**Crystals that contain aluminium: finding a crystal by its density**

Task: pick out, from 11 crystals that contain aluminium, one with a density of 6.15 g/cm³ (within 0.20 g/cm³). The density comes from PBE runs in the unnamed code, one crystal per run.

For each candidate we already have the mean atomic mass:

```
candidate,structure,mean atomic mass (u)
TaAl2,P4/mmm,78.30
Al6W,P4/mmm,49.39
Al3N,P3m1,23.74
Al3Ga3N2,P-3m1,39.77
AlRu,zinc blende,64.03
Na4AlO,P4/mcc,22.49
Al6NiPt5,P4/mmm,99.67
AlCo,NiAs type,42.96
AlGa5N6,P-3m1,38.30
AlH6,P-6m2,4.72
Al2Fe,cubic Laves,36.60
```

Earlier results for crystals that contain aluminium show a pattern. Those with a higher mean atomic mass mostly have a higher density. This guides our choice.

First up is Al6NiPt5, with a result of 11.45 g/cm³. Too high. The next candidate should have a lower mean atomic mass. We take AlCo (42.96 u), which gives 5.84 g/cm³. A straight line through the last two results puts the target at a mean atomic mass of about 46.09 u. Of the candidates left, Al6W comes nearest, at 49.39 u, and it gave 4.84 g/cm³. So Al6W moved us away from the target. The rule of thumb fails here, and the mean atomic mass is not the whole story. The search goes on. A higher mean atomic mass should bring the value up. So we try AlRu, at 64.03 u. The result is 5.02 g/cm³. That is too low. So we pick a crystal with a higher mean atomic mass: TaAl2, whose mean atomic mass is 78.30 u. It gives 6.08 g/cm³. With 6.08 g/cm³, TaAl2 is on target. We needed five runs.